I searched 10 films with (001) faces for a maximum atomic spin moment of 4.684 μB, allowing 0.200 μB either way, calculating one candidate at a time with PBE in CP2K 2026.2. Before these calculations, the crystal structures were relaxed with PBEsol. From earlier calculations I already have the density of states near the Fermi level of every candidate. They are listed here:

| candidate | crystal structure | film | DOS within 0.2 eV of the Fermi level (states/eV per atom) |
|---|---|---|---|
| TaFe2MoSi4(001) | – | 9 Å, Ta at the surface | 0.6 |
| MnFe3B4(001) | – | 8 Å, Mn at the surface | 0.6 |
| MgMn2AlGe2(001) | – | 12 Å, Mg at the surface | 0.4 |
| Mn2AlGaGe2(001) | – | 12 Å, Ga at the surface | 0.4 |
| Ni2Pt(001) | – | 10 Å, Pt at the surface | 2.4 |
| Co2Cu3(001) | Immm | 6.1 Å | 0.8 |
| Mn2AgPdAs2(001) | P-4m2 | 19.5 Å | 0.4 |
| NiSnTe2(001) | – | 13 Å, Ni at the surface | 0.9 |
| FeGe(001) | P2_13 | 4.6 Å | 0.8 |
| MgMnS2(001) | – | 10 Å, Mn at the surface | 0.1 |

Among films with (001) faces, the earlier calculations mostly pair a higher density of states near the Fermi level with a smaller maximum atomic spin moment. I applied this rule only to films with (001) faces when choosing the next candidate. First I calculated FeGe(001) and got 2.256 μB. Too low. I picked MgMnS2(001) next, with a lower density of states near the Fermi level of 0.1 states/eV per atom, and obtained 4.731 μB. MgMnS2(001) gives 4.731 μB, close enough to 4.684 μB. In total I needed two runs.